## Volume per atom of S (P3_221) as a function of pressure

The question addressed here is at which pressure the volume per atom of S (P3_221) comes to 19.6 Å³, allowing a deviation of 0.2 Å³. Calculations with PBE+D3(BJ), run in VASP 6.6.1, are used to answer it. Because runs are possible only at 0, 1.5, 3 and 4.5 GPa, any setting outside this list lies beyond what the data set can address.

The initial run is made at 0 GPa and gives 23.8 Å³.
The result up to here was too high. Given that pressure lowers the volume per atom, the appropriate next setting was 1.5 GPa, and it gave 21.4 Å³.
A straight line through the last two runs reaches the target at about 2.6 GPa. The nearest available setting is 3 GPa, and the run there gives 20.0 Å³.
Since the last change helped but did not go far enough, the next calculation is placed at 4.5 GPa, beyond the previous setting. It gives 19.0 Å³.
No setting met the tolerance. 3 GPa and 4.5 GPa are neighbouring settings whose results lie on either side of the target of 19.6 Å³, but neither comes close enough. The closer of the two is 3 GPa, with 20.0 Å³, and a straight line between the two results reaches the target at about 3.6 GPa.